For TlMo2BiO6 (Pmm2), we search for the biaxial strain in the (100) plane that gives a density of 8.585 g/cm³ within 0.030 g/cm³, using rev-vdW-DF2 in VASP 6.6.1. The data set contains runs at -3, -1.5, 0, +1.5 and +3 % only.

A first run at +1.5 % returns 8.710 g/cm³. Because the value is too high and stretching a crystal usually lowers its density, the search chooses +3 % next. That run returns 8.565 g/cm³. With 8.565 g/cm³ at +3 %, the result lies within the tolerance, and the search ends after two runs. Interpolated between the runs, exactly 8.585 g/cm³ corresponds to about +2.79 %.